## Identification of a crystal with the required effective hole mass among crystals of space group R-3m

The search covers 8 crystals of space group R-3m, with a target effective hole mass of 0.51 mₑ and a tolerance of 0.06 mₑ. Calculations are made with PBE in VASP 6.6.1, one candidate at a time. The band gap of each candidate is known from earlier calculations and is listed below.

| candidate | band gap (eV) |
|---|---|
| Ca2TeO | 0.7 |
| Mn2PCl | 0.8 |
| Ca2PI | 1.7 |
| SrMgS2 | 2.6 |
| MgGa2N2 | 1.4 |
| GeSn3Bi4O14 | 2.7 |
| CsK3Cl4 | 4.9 |
| Li4AgBr5 | 2.9 |

The choice is guided by a trend seen in earlier results for crystals of space group R-3m: the band gap and the effective hole mass mostly rise together. First, CsK3Cl4 is calculated. Its effective hole mass is 1.84 mₑ. Too high. A smaller band gap is chosen next, that of SrMgS2 (2.6 eV), which yields 0.48 mₑ. This crystal is therefore the one that was sought, and the search ends.